## Selecting among crystals of space group I-42m that contain sulfur by their density

We searched 10 crystals of space group I-42m that contain sulfur for a density of 4.99 g/cm³ (within 0.08 g/cm³). The density of each candidate was computed in turn with PET-MAD-S 1.6+D3(BJ) in UPET. The mean atomic mass is already known for every candidate and is listed below.

\begin{tabular}{lr}
\hline
candidate & mean atomic mass (u) \\
\hline
GaInAu2S4 & 88.34 \\
GaInCu2S4 & 54.98 \\
Ga2HgS4 & 66.90 \\
GaCd2AgS4 & 66.33 \\
GaCd2AuS4 & 77.47 \\
Be2GaCuS4 & 34.94 \\
Na3PS4 & 28.52 \\
GaCd2CuS4 & 60.79 \\
GaInAg2S4 & 66.07 \\
HfZnCu2S4 & 62.40 \\
\hline
\end{tabular}

Earlier work on crystals of space group I-42m that contain sulfur shows that their mean atomic mass and density mostly rise together: a higher mean atomic mass tends to mean a higher density. This informs our choice.

We begin with GaInAu2S4, whose density comes out at 6.61 g/cm³.

The value lies above the target, so we move to GaInAg2S4, whose lower mean atomic mass of 66.07 u should help. It gives 4.86 g/cm³.

A linear estimate from the two latest results points to a mean atomic mass around 67.72 u, and Ga2HgS4 (66.90 u) is the nearest candidate still left. It gives 5.03 g/cm³.

The result falls within the tolerance, so this is the crystal the search was after.